Using PBE in Quantum ESPRESSO 7.5, I searched for the biaxial strain in the (0001) plane that gives Cr5Te8 (P-3m1) a volume per atom of 26.1 Å³, within 0.1 Å³. The available settings are -2, -1, 0, +1 and +2 %, and I have no runs between them.

My first run is at 0 % and yields 25.6 Å³. So far the result is too low, and stretching a crystal usually gives it more volume. I therefore tried +1 % next and got 25.8 Å³. A linear estimate gives about +2.5 %. The nearest setting to that is +2 %, where the result is 26.1 Å³. The target is met at +2 %, with 26.1 Å³, after three runs.

For reference, here are all of these runs in the order in which I carried them out.

```
strain (%)  volume per atom (Å³)
0                           25.6
1                           25.8
2                           26.1
```